## Search among crystals that contain zirconium for a crystal with a prescribed band gap

The question addressed was which of 10 crystals that contain zirconium attains a band gap of 2.003 eV, within 0.200 eV. The band gap was calculated successively for single candidates, using PBEsol with CP2K 2026.2. All structures had been relaxed previously, using r2SCAN.

Known values of the mean atomic mass for the candidates are listed as follows.

```
candidate    structure  mean atomic mass (u)
BaMgZrHfO6         I-4                    53
Zr3HfNbN5         Imm2                    62
ZrTiO4            Pmmm                    34
Zr2Cu           I4/mmm                    82
Zr2HfO6          P-3m1                    51
Li2ZrSO6            R3                    23
Zr2Ru3MoSi3       Amm2                    74
ZrSi3Ge2O12         P1                    28
Zr2HfN3          P-3m1                    67
ZrTaAlC          P-6m2                    78
```

Earlier results for crystals that contain zirconium show that those with a higher mean atomic mass mostly have a smaller band gap. This is used to guide the choice of candidates. Zr3HfNbN5 was calculated first, yielding a band gap of 0.000 eV. A result below the target was obtained, so ZrTiO4 was selected, having a lower mean atomic mass of 34 u. The calculation gave 1.899 eV. This crystal is therefore the one that was sought, and the search is ended.